Among 8 crystals that contain silicon, we look for one with a Debye temperature within 10.00 K of 186.23 K. Calculations with PET-OMat-S+D3(BJ) in UPET 0.3.1 are run for one candidate at a time.

The following table gives the known mean atomic mass for each candidate.

| candidate | structure | mean atomic mass (u) |
|---|---|---|
| Mg2SiSnN4 | Pc | 31 |
| Si3Ge3N8 | C2 | 30 |
| Mg3SiSn2N6 | P31m | 35 |
| Zr3Si3N8 | P-6 | 34 |
| Y2Ni2SiTe | R3m | 75 |
| SiGeSn2 | R3m | 85 |
| Cu2HgSiTe4 | Ama2 | 108 |
| Hf3Si3N8 | Imm2 | 52 |

Among crystals that contain silicon, a higher mean atomic mass mostly goes with a lower Debye temperature, according to earlier results. We use this to choose the next candidate.

1. The first candidate is Zr3Si3N8, with a Debye temperature of 323.02 K.
2. The value exceeds the target, which points to a crystal with a higher mean atomic mass. Hf3Si3N8 has 52 u, and its calculation gives 372.68 K.
3. This runs against the rule of thumb: Hf3Si3N8 takes us further from the target. Other factors besides the mean atomic mass play a part, so the search goes on. To bring the value down, we pick a crystal whose mean atomic mass is higher: SiGeSn2, at 85 u. The result is 275.02 K.
4. Too high. A higher mean atomic mass should help, so the next candidate is Cu2HgSiTe4, with a mean atomic mass of 108 u. It gives 189.45 K.

No further crystals need to be checked, since this one is within the tolerance of the target.